The band gap of GaInSeS (single layer) is to be brought to 3.009 eV (tolerance 0.020 eV) by varying the biaxial strain in its plane. Each run uses GLLB-SC in GPAW. Structures: relaxed with r2SCAN before these calculations. Settings that can be run are limited to -1, -0.5, 0, +0.5 and +1 %.

Starting at 0 %, the result is 2.905 eV. Below target. To find the direction, a second run at -1 %: 3.125 eV. A linear estimate gives about -0.47 %. Run at -0.5 %, nearest possible: 3.014 eV. That meets the target 3.009 eV within tolerance. Search stopped after three runs.